Which of 14 films that contain aluminium has an ionisation energy of 7.6 eV, to within 0.1 eV? We calculate the ionisation energy for one candidate at a time, using HSE06@PBE in GPAW 26.7.0. Before these calculations, the crystal structures were relaxed with a different method, PBEsol.

Earlier calculations provide the following values of the band gap for the candidates.

| candidate | crystal structure | film | band gap (eV) |
|---|---|---|---|
| Al2B3N5(100) | C2 | 9.4 Å | 4.95 |
| Y2AlGaN4(010) | Cm | 5.2 Å | 2.18 |
| AlGa3As2P2(010) | Cm | 3.9 Å | 2.46 |
| AlGa4As5(100) | Imm2 | 6.0 Å | 0.77 |
| Al2InAs2P(100) | I-4m2 | 10.1 Å | 1.27 |
| AlGa2In3P6(100) | C2 | 6.0 Å | 1.27 |
| AlP(10-10) | wurtzite | 16.7 Å | 2.57 |
| Al2InAsP2(100) | Imm2 | 8.0 Å | 2.03 |
| AlInP2(11-20) | P3m1 | 18.0 Å | 1.99 |
| Al4Ga2Sb3As3(11-20) | – | 9 Å, As at the surface | 1.36 |
| Al2Ga3As5(010) | Cm | 4.0 Å | 2.36 |
| LiAlS2(11-20) | P3m1 | 7.5 Å | 3.82 |
| Al2InP3(100) | I-4m2 | 7.9 Å | 1.98 |
| YAlO3(100) | Pnma | 10.7 Å | 5.24 |

For films that contain aluminium, earlier results suggest that the ionisation energy is mostly higher where the band gap is larger. This is our guide in choosing the next candidate.

The first candidate is Y2AlGaN4(010). Its ionisation energy comes out as 4.4 eV. Since the value is too low, we look for a larger band gap. YAlO3(100) has 5.24 eV, and its result is 7.6 eV. This is close enough, so this crystal is our answer after two runs.